We have 10 sheets that contain antimony and want one with an ionisation energy of 5.03 eV, within 0.04 eV. The ionisation energy is calculated for one candidate at a time, with PBE using the unnamed code. Each candidate's band gap has been calculated before, and the values are summarised below.

| candidate | band gap (eV) |
|---|---|
| InSbTe2Se | 0.156 |
| BiSbSe3 | 0.585 |
| MgSbS3 | 1.487 |
| ScSbTe2Se | 0.981 |
| Sc2Sb2Te3SeS2 | 0.734 |
| GaSbTe2Se | 0.698 |
| MgSbSe3 | 1.117 |
| Bi2Sb2Te2SeS3 | 0.424 |
| Sb2S3 | 1.241 |
| Bi2Sb2Te3SeS2 | 0.636 |

Among sheets that contain antimony, earlier results show a general pattern: where the band gap is larger, the ionisation energy is mostly higher as well. This helps guide the search. Our first choice is Bi2Sb2Te2SeS3, and its ionisation energy turns out to be 5.36 eV. This is too high, so a crystal with a smaller band gap comes next: InSbTe2Se, with 0.156 eV. It gives 5.03 eV. With this result the search ends: this crystal is the one that was looked for.